The question was which thickness of a film with (110) faces gave HgZnTe2 (I-42d) a band gap of 1.314 eV, within 0.020 eV. It was answered with calculations using r2SCAN in the unnamed plane-wave code. The workflow allowed runs at 6.7, 8.9, 11.1 and 13.4 Å and at no other settings.

A first calculation was made at 13.4 Å. The result was 1.212 eV. A value that was too low came from the first run, which had used the setting at the end of the range. The search therefore continued with 8.9 Å on the only side left, and this run gave 1.473 eV. The runs at 8.9 Å and 13.4 Å enclosed the target. A run at 11.1 Å, between them, gave 1.311 eV. The result lay close enough to the target of 1.314 eV, so the search stopped here.